For Pb (fcc), the question is which pressure yields a lattice parameter a of 4.90 Å within 0.01 Å. Calculations with PET-OMAD-S, carried out in UPET 0.3.1, provide the answer. It should be kept in mind that the calculations were restricted to 0, 1, 2 and 3 GPa.

At 0 GPa, the initial run returns 4.94 Å. The current value is too high, and the physics offers a clear guide here: pressure usually shortens the lattice parameters. Following this, the search turns to 2 GPa, where the value is 4.86 Å. From a linear estimate based on the last two runs, the target should lie near 1.0 GPa. A run at the nearest available setting, 1 GPa, gives 4.90 Å. That result is close enough to the target, so no further runs are needed. In total the search took three runs.